I ran PBE in VASP 6.6.1 to find the biaxial strain in the (0001) plane at which Li2TaNbO6 (R3) reaches a mean nearest-neighbour distance of 1.949 Å. The tolerance was 0.001 Å. At the moment the only settings I can compute are 0, +1, +2 and +3 %.

At 0 %, the first result is 1.940 Å. The current value is too low. The relevant fact here is that stretching a crystal usually moves its atoms apart. Following it, the next setting is +2 %. That run gives 1.958 Å. A straight line through the last two runs reaches the target at about +1.0 %. The nearest available setting is +1 %, which gives 1.949 Å. This hits the target: +1 % gives 1.949 Å.

Below are all the runs I just described, in the order they were made.

```
strain (%)  mean nearest-neighbour distance (Å)
0                                         1.940
2                                         1.958
1                                         1.949
```